# On the mean nearest-neighbour distance of crystals that contain oxygen and the search for a target value

Among 15 crystals that contain oxygen, we seek one with a mean nearest-neighbour distance of 2.10 Å within 0.03 Å. The mean nearest-neighbour distance is calculated for one candidate at a time with MACE-MPA-0 in MACE.

The following table gives the known mean atomic mass for all candidates.

```
candidate      structure  mean atomic mass (u)
HfO2            P4_2/nmc                  70.2
SiGeC2O8              P1                  21.1
TlCuC2O6             R-3                  38.8
ZrHfS3O             Immm                  63.6
Mn3Cr3O8            R-3m                  32.1
BaGa2SnO6         P4/mmm                  49.1
YTaGe2O8           I-4m2                  45.3
Na2AlInSi4O12         C2                  24.6
K4NbSbO6              P3                  38.9
NbAsO4             P-4m2                  38.6
Cu8SO3             P-42m                  49.0
CaHf2ZnO6         P4/mmm                  55.8
SrHgO2              Pnma                  80.1
SrRu2PbO6           Amm2                  59.3
ZrSiO4              P2_1                  30.6
```

Earlier results for crystals that contain oxygen show that those with a higher mean atomic mass mostly also have a larger mean nearest-neighbour distance. This tendency guides the choice of candidates.

For the first candidate, CaHf2ZnO6, the calculation yields 2.21 Å.

This result is too high, so a crystal with a lower mean atomic mass is chosen next: BaGa2SnO6, with a mean atomic mass of 49.1 u. It gives 2.11 Å.

This crystal is therefore the one sought, and the search ends after two runs.